Of 14 crystals that contain zinc, one was sought with a density of 5.02 g/cm³, within 0.10 g/cm³. The density was calculated candidate by candidate, using PET-OMAD-S in UPET.

Known beforehand, the mean atomic mass of each candidate is listed below.

| candidate | structure | mean atomic mass (u) |
|---|---|---|
| Zn3Pt3Sb2 | Pmm2 | 128 |
| Ca3Zn4Sb4 | Immm | 79 |
| ZnPb2Te2S | P-3m1 | 128 |
| ZnBeTeSe | I-4m2 | 70 |
| ZnTe | P6_222 | 96 |
| Mg2ZnCd4S7 | R-3m | 56 |
| Zn4HgTe5 | R3m | 110 |
| Zn6Te3SeS2 | P-4m2 | 77 |
| Zn4Te2SeS | P3m1 | 78 |
| Mg3ZnAg2 | P6_3/mmc | 59 |
| Zn2HgSe3 | Immm | 95 |
| Mg3Zn4Se5S2 | R3m | 57 |
| Zn3SO2 | Imm2 | 43 |
| ZnCdSe2 | P-4m2 | 84 |

Previous results for crystals that contain zinc had shown that the density was mostly higher where the mean atomic mass was higher. This was used to pick candidates.

First candidate: ZnTe. Its density came out as 6.36 g/cm³. Result too high. Moved to a lower mean atomic mass with Ca3Zn4Sb4 (79 u): 5.52 g/cm³. From a straight line through the last two points, the target lay at a mean atomic mass of about 69 u. ZnBeTeSe, at 70 u, was the closest match left, and it gave 5.25 g/cm³. Linear estimate from the last two results: target at a mean atomic mass of about 62 u. Closest remaining candidate was Mg3ZnAg2 (59 u). Result: 5.25 g/cm³. To bring the value down toward the target, a lower mean atomic mass was tried: Mg2ZnCd4S7, at 56 u, which gave 5.05 g/cm³. That matched the target of 5.02 g/cm³ within the tolerance, and the search among crystals stopped here.